For SiSeS (P1), the share of Se replaced by P is sought at which the maximum gap near the Fermi level amounts to 2.54 eV, with a tolerance of 0.06 eV. Calculations with PBEsol in VASP serve to find it. The settings open to calculation are restricted to 0, 8.33, 12.5 and 25 %.

The first run, at 12.5 %, gives 1.63 eV. This falls short of the target, but one run alone does not reveal how the value responds to the setting. A second run at 0 % gives 2.50 eV. This value lies within the tolerance of the target, so the search is concluded after two runs.